At which pressure does the mean nearest-neighbour distance of AlNi2Ag (F-43m) come to 2.4915 Å, within 0.0030 Å? We answer this with PBEsol runs in VASP 6.6.1. The only settings we can calculate are 0, 3, 6 and 12 GPa.

Starting point 0 GPa. Result: 2.5433 Å. The value so far is too high. Since pressure usually brings the atoms closer together, the next run moves to 3 GPa, which gives 2.5288 Å. From the last two runs a straight line gives roughly 10.7 GPa. We take 12 GPa as the nearest setting. Result: 2.4914 Å. This meets the target of 2.4915 Å, so no further runs are needed.